## Finding a wanted mean nearest-neighbour distance among crystals of four elements

Among 9 crystals of four elements, one with a mean nearest-neighbour distance of 1.986 Å is sought. The tolerance is 0.020 Å. Candidates are calculated one after the other with PET-OMAD-S in UPET 0.3.1. Known values of the mean atomic mass for the candidates are these.

```
candidate   structure  mean atomic mass (u)
SrGaSiH          P3m1                 46.61
PtGe3TeSe3     P4/mmm                 97.19
ZnGa4CdO8       F-43m                 41.76
Al2Ga3AsN4        R3m                 39.41
CaZnSbF        P4/nmm                 61.55
KNaAg4S3           Cm                 65.53
HfTiCN           P3m1                 63.09
HfGeSn2As4         Cm                 98.53
GeSnSeS            Cm                 75.59
```

Earlier results for crystals of four elements show a trend. Those with a higher mean atomic mass mostly have a larger mean nearest-neighbour distance. This guides the choice. The rule applies only to crystals of four elements.

The search starts with GeSnSeS. The result is 2.605 Å. That is too high. The next candidate has a lower mean atomic mass. It is Al2Ga3AsN4, with a mean atomic mass of 39.41 u. It gives 1.978 Å. This is the crystal sought. The search is complete.